At what pressure does the mean nearest-neighbour distance of Cu (fcc) reach 2.4544 Å, within 0.0030 Å? Calculations with PBEsol in VASP 6.6.1 answer the question. The calculations could be run only at 0, 4, 8 and 16 GPa.

The search begins at 0 GPa, which gives 2.5220 Å. A known effect guides the next step: pressure usually brings the atoms closer together. The value so far is too high. So the search moves to 4 GPa. That run gives 2.5029 Å. Drawing a straight line through the last two results points to about 14.2 GPa. The closest setting we can use is 16 GPa. It gives 2.4562 Å. That counts as a match for 2.4544 Å. The search stops after three runs.

Here are all the runs, in the order they were carried out.

\begin{tabular}{lr}
\hline
pressure (GPa) & mean nearest-neighbour distance (Å) \\
\hline
0 & 2.5220 \\
4 & 2.5029 \\
16 & 2.4562 \\
\hline
\end{tabular}